# Searching crystals that contain gallium for a target elastic constant C11

The goal is a crystal with an elastic constant C11 of 235.13 GPa, within 10.00 GPa. The candidates are 15 crystals that contain gallium. We compute them one after another with PET-MAD-S 1.6+D3(BJ) in UPET. Known values of the mean nearest-neighbour distance, from earlier calculations, are listed for each candidate in the table.

```
candidate   structure  mean nearest-neighbour distance (Å)
Sc2GaN3         P-3m1                               2.1789
AlGa2InSe4       P3m1                               2.4982
Ga4TeSe2S        P3m1                               2.4552
Ga4SbAsP2         I-4                               2.4030
Ga3InSe4         P3m1                               2.4994
Ga3In2As4P        R3m                               2.4502
GaInS2           P3m1                               2.4319
GaTlTeSe        P-6m2                               2.6280
GaInS2            R3m                               2.4318
Ga2TeSe        P6_3mc                               2.4980
GaIn2As2N       I-4m2                               2.3319
Ga6As5P          P3m1                               2.4172
Al5GaN6          P31m                               1.8867
AlGa4Sb5          I-4                               2.6455
AlGa2Sb3        I-4m2                               2.6484
```

Among crystals that contain gallium, those with a larger mean nearest-neighbour distance mostly have a lower elastic constant C11, according to earlier results. The search uses this trend.

We compute AlGa2Sb3 first and obtain 93.66 GPa.

The value lies below the target, so we move to a smaller mean nearest-neighbour distance. Ga4SbAsP2 has 2.4030 Å and gives 106.91 GPa.

The result undershoots. A smaller mean nearest-neighbour distance should help, so we take Sc2GaN3 (2.1789 Å). It returns 446.29 GPa.

We draw a straight line through the last two results. It places the target near a mean nearest-neighbour distance of 2.3183 Å. The nearest remaining candidate, GaIn2As2N at 2.3319 Å, gives 143.41 GPa.

A total of four runs did not yield the wanted crystal. The search rule, together with these results, points to a mean nearest-neighbour distance between 2.1789 Å and 2.3319 Å. None of the untried candidates has a mean nearest-neighbour distance within these bounds. The result closest to the target was that of GaIn2As2N, at 143.41 GPa.